For Si2GeO6 (C222), the strain along [001] under uniaxial stress is varied until the band gap comes within 0.002 eV of 4.641 eV. All runs use LDA in VASP 6.6.1. No setting other than -2, -1, 0, +1 and +2 % is open for a run.

Starting at 0 % gives a value of 4.616 eV. Too low. A single run cannot show the direction, so -2 % is tried next. It gives 4.640 eV. This lies close enough to the target of 4.641 eV. The search stops after two runs.